To find which of 11 films that contain sodium reaches an ionisation energy of 5.231 eV to within 0.100 eV, candidates were calculated in turn using PBEsol as implemented in Quantum ESPRESSO. The band gap of each candidate is known from earlier calculations and is listed in the following table.

```
candidate,crystal structure,film,band gap (eV)
Na3AlGeSe(010),Ima2,6.9 Å,0.6
NaAgO(110),half-Heusler,3.9 Å,0.8
Na2SO4(010),Fddd,4.9 Å,4.6
NaNiO2(100),C2/m,5.0 Å,0.2
NaCl(110),rock salt,11.9 Å,4.4
NaLiAl2O4(010),C2/m,4.3 Å,2.4
K4NaCl5(010),Immm,9.2 Å,4.9
NaNO2(100),Imm2,5.3 Å,2.2
NaLaS2(110),I4_1/amd,4.1 Å,2.9
NaZnF3(001),Pnma,5.4 Å,3.9
NaAsHF5(001),–,"8 Å, H at the surface",5.6
```

Among films that contain sodium, a larger band gap has in earlier results mostly gone with a higher ionisation energy, which served as a guide in choosing the next candidate.

The initial candidate, NaZnF3(001), has a calculated ionisation energy of 7.175 eV.

Too high a value calls for a smaller band gap, so NaAgO(110), with 0.8 eV, follows and gives 4.796 eV.

This is too low, so a crystal with a larger band gap is taken next: NaNO2(100), with a band gap of 2.2 eV. It gives 5.246 eV.

Its result meets the target of 5.231 eV within the tolerance, which identifies it as the crystal sought.